**A target formation energy among crystals that contain hafnium**

Using r2SCAN+D3(BJ) in VASP 6.6.1, we calculate the formation energy of 10 crystals that contain hafnium one at a time until one comes to -2.14 eV/atom, within 0.03 eV/atom. From earlier calculations, the mean nearest-neighbour distance of each candidate is already known, and the table below lists these values.

| candidate | mean nearest-neighbour distance (Å) |
|---|---|
| Hf2TiS6 (P-3m1) | 2.4980 |
| HfWSe3S (P3m1) | 2.5581 |
| HfTaSnTe6 (P3m1) | 2.8698 |
| ZrHf3Se8 (P-1) | 2.6632 |
| HfBr4 (P2/c) | 2.5244 |
| ZrHfCl8 (P2) | 2.3803 |
| Hf3Se5S (P31m) | 2.6038 |
| Hf3TiS8 (P2/m) | 2.4877 |
| HfSnSe2S2 (P-3m1) | 2.6174 |
| Hf3Te2Se2S2 (C2) | 2.6302 |

Previous results for crystals that contain hafnium point to a simple trend, in which those with a larger mean nearest-neighbour distance mostly also have a higher formation energy. The choice of candidates follows this trend. We start with HfSnSe2S2, which gives -1.07 eV/atom. To bring the result down, we choose ZrHfCl8, whose mean nearest-neighbour distance is smaller at 2.3803 Å. The calculation gives -2.15 eV/atom. At -2.15 eV/atom, the value for ZrHfCl8 meets the target of -2.14 eV/atom, and we stop after two runs.